Runs with rev-vdW-DF2 in CP2K determine the strain along [11-20] under uniaxial stress at which SiC (wurtzite) has a band gap of 2.14 eV, within 0.01 eV. Only the settings -2.25, -1.5, -0.75 and 0 % are available for this search.

A first run at 0 % returns 2.38 eV. The first result, from a setting at the end of the range, lies above the target. The remaining settings all lie on one side, and the search picks −0.75 % from them. This run returns 2.31 eV.

By a linear estimate from the last two runs, the target lies at about −2.57 %. At the nearest setting, −2.25 %, the result is 2.15 eV. This meets the target of 2.14 eV within the tolerance, so no further run follows.

The table that follows collects the runs described above in chronological order.

```
strain (%),band gap (eV)
0,2.38
-0.75,2.31
-2.25,2.15
```